Volume per atom of Al4GaSb5 (Imm2) as a function of share of Al replaced by In

Calculations with PET-OMAD-S in UPET were run to find the share of Al replaced by In that brings the volume per atom of Al4GaSb5 (Imm2) to 29.0 Å³, within 0.2 Å³. Calculations can only be run at 0, 25, 50, 75 and 100 %.

Starting at 100 %, the calculation yields 33.3 Å³. A value that is too high, from a first run at an extreme setting, leaves settings on one side only. Next in line was 50 %, which gave 31.0 Å³.

A straight line through the last two runs reaches the target at about 7 %. The nearest available setting is 0 %, which gives 29.0 Å³. After three runs, the setting 0 % gives 29.0 Å³, which meets the target.